Selecting from titanium vacancies by defect formation energy

Calculations with r2SCAN in VASP 6.6.1 are run on 13 titanium vacancies in turn. The aim is a defect formation energy of 8.43 eV. The tolerance is 0.50 eV. For each candidate, the outward shift of the neighbours is already known from earlier calculations. The table shows these values.

<table>
<tr><th>candidate</th><th>crystal structure</th><th>defect</th><th>mean outward shift of neighbours (Å)</th></tr>
<tr><td>Zr2TiN3</td><td>I4/mmm</td><td>Ti vacancy, cell of 29 atoms</td><td>0.12</td></tr>
<tr><td>TiTaRe2</td><td>Heusler</td><td>Ti vacancy, cell of 31 atoms</td><td>0.00</td></tr>
<tr><td>ZrTiN2</td><td>Amm2</td><td>Ti vacancy (site 1 of 3), cell of 23 atoms</td><td>0.11</td></tr>
<tr><td>Ti4NbN5</td><td>C2/m</td><td>Ti vacancy (site 1 of 2), cell of 29 atoms</td><td>0.07</td></tr>
<tr><td>HfTi4Pb5O15</td><td>Cm</td><td>Ti vacancy (site 2 of 4), cell of 24 atoms</td><td>0.27</td></tr>
<tr><td>ZrTi3N4</td><td>Pm-3m</td><td>Ti vacancy, cell of 31 atoms</td><td>0.10</td></tr>
<tr><td>BaTiO3</td><td>Pm</td><td>Ti vacancy, cell of 29 atoms</td><td>0.20</td></tr>
<tr><td>ZrTi2N3</td><td>P-3m1</td><td>Ti vacancy, cell of 23 atoms</td><td>0.10</td></tr>
<tr><td>Ti8CN3</td><td>P-4m2</td><td>Ti vacancy (site 1 of 4), cell of 23 atoms</td><td>0.04</td></tr>
<tr><td>Zr3TiC4</td><td>Pm-3m</td><td>Ti vacancy, cell of 31 atoms</td><td>0.19</td></tr>
<tr><td>HfTi3N4</td><td>Pm-3m</td><td>Ti vacancy, cell of 31 atoms</td><td>0.08</td></tr>
<tr><td>Ti4As3</td><td>I-43d</td><td>Ti vacancy, cell of 27 atoms</td><td>−0.02</td></tr>
<tr><td>Mg2TiSiO6</td><td>R3</td><td>Ti vacancy, cell of 39 atoms</td><td>0.17</td></tr>
</table>

Earlier results for titanium vacancies show that those with a larger outward shift of the neighbours mostly have a higher defect formation energy. This guides the choice of candidates. The first calculation is for the Ti vacancy in ZrTi3N4. The defect formation energy is 2.95 eV. The result lies below the target. The search moves to a larger outward shift of the neighbours. The next candidate is the Ti vacancy in Zr3TiC4, with 0.19 Å. It yields 8.25 eV. The sought crystal has been found. No further candidates are checked.